### Which of the crystals that contain silicon has the wanted mean nearest-neighbour distance?

Among 14 crystals that contain silicon, which one reaches a mean nearest-neighbour distance of 2.465 Å within 0.030 Å? The mean nearest-neighbour distance is calculated for a single candidate at a time, using LDA in CP2K.

The table below lists the known mean atomic mass of each candidate.

| candidate | mean atomic mass (u) |
|---|---|
| Si2Sn (P-3m1) | 58 |
| TiNiSi4 (R-3m) | 36 |
| ScCu2Si2 (I4/mmm) | 46 |
| ZrCo2Si2 (I4/mmm) | 53 |
| Si4Ge7Sn5 (P3m1) | 76 |
| Si3Ge (P-4m2) | 39 |
| ZrSi3O8 (Cmmm) | 25 |
| GeSiC2 (P-6m2) | 31 |
| Si2Ge3Sn (Cm) | 65 |
| Si2GeC (Cm) | 35 |
| Si3N4 (Fd-3m) | 20 |
| SiGe (Ama2) | 50 |
| SiGe4SnN8 (C2/m) | 39 |
| Sc2Si2O7 (C2/m) | 23 |

Within crystals that contain silicon, earlier results show the mean atomic masses and mean nearest-neighbour distances mostly rising together, with a higher mean atomic mass usually meaning a larger mean nearest-neighbour distance. This is what guides our choice.

We start with Si2Ge3Sn, which gives 2.403 Å.

The result is below the target, so we pick a crystal with a higher mean atomic mass. Si4Ge7Sn5, at 76 u, gives 2.459 Å.

The value agrees with the target within the tolerance, and the search is complete after two runs.